Using MACE 0.3.16 with MACE-MPA-0, several runs were made to find the biaxial strain in the (001) plane at which Ni3Au3Sn2 (Pm) has a volume per atom of 16.24 Å³, allowing a difference of 0.01 Å³. Only a fixed set of settings is available for the runs, namely -0.5, 0, +0.5 and +1 %.

The value at -0.5 %, the first setting tried, is 16.19 Å³. Because stretching a crystal usually gives it more volume, and the value at this point is too low, it makes sense to move to +0.5 %. This run gave 16.30 Å³.

From the last two runs, a straight line would reach the target near -0.05 %. Since the nearest available setting is 0 %, the next run uses it and gives 16.25 Å³. The result is within the tolerance, so the search is complete after three runs.